Search over pressure for a given minimum direct gap in BiFeO3 (R3c)

PBEsol calculations in SIESTA are used to find at which pressure the minimum direct gap of BiFeO3 (R3c) equals 1.05 eV, within 0.01 eV. PBE was used beforehand to relax the crystal structures. The accessible settings are limited to 0, 2.5, 5, 7.5 and 10 GPa, and no intermediate values can be run.

Starting at 0 GPa, the result is 1.11 eV. With the first run at the end of the available range and its result too high, all remaining candidates lie on one side. 2.5 GPa is tried next and gives 1.05 eV. That result lies within the tolerance, so the search stops here after two runs.